The aim is to find the strain along [1-100] under uniaxial stress at which the mean nearest-neighbour distance of GaInO3 (R-3) reaches 2.002 Å, within 0.001 Å. This is determined by calculations with PBE in Quantum ESPRESSO. The runs are restricted to the settings -2.4, -1.6, -0.8 and 0 %.

The first run, at 0 %, gave 2.009 Å. It is known that stretching a crystal usually moves its atoms apart. Because the current value is too high, −0.8 % was chosen next, and it yielded 2.005 Å. A straight line through the last two runs reaches the target at about −1.40 %. The nearest available setting, −1.6 %, gave 2.002 Å. With this result inside the tolerance, the search was concluded after three runs.

The runs are summarised below in chronological order.

```
strain (%)  mean nearest-neighbour distance (Å)
0                                         2.009
−0.8                                      2.005
−1.6                                      2.002
```